Using PBE in Quantum ESPRESSO 7.5, I look for the biaxial strain in the (001) plane at which the minimum direct gap of Mg5ZnO6 (C2/m) equals 3.654 eV, within 0.020 eV. Keep in mind that the calculations cover just -1, 0, +1 and +2 %. Values in between were not computed.

Starting at 0 %, I obtain 3.800 eV.

I am above the target and do not yet know in which direction to go. At +2 % I get 3.515 eV.

I fit a straight line to the last two runs and read off about +1.0 %. The run at +1 %, the nearest available setting, gives 3.656 eV.

Close enough: the search finishes here, after three runs in total.